**Tuning the band gap of Si5Ge (Imm2) by shear strain between [100] and [001]**

The question is which shear strain between [100] and [001] gives Si5Ge (Imm2) a band gap of 0.24 eV, within 0.01 eV. It was answered by calculations with PBEsol in GPAW. Bear in mind that we can only look at 0, +1.2, +2.4 and +3.6 %, since those are the settings for which runs can be done here.

The search begins at 0 %, which gives 0.45 eV. The first run sat at one end of the available settings and its value came out too high. That leaves only the settings on one side, so the next run uses +2.4 %, which gives 0.32 eV. A straight-line estimate through the last two runs lands at about +3.9 %. Since +3.6 % is the nearest available setting, that was run next, giving 0.23 eV. The search is finished: the result lies within the tolerance, reached in three runs.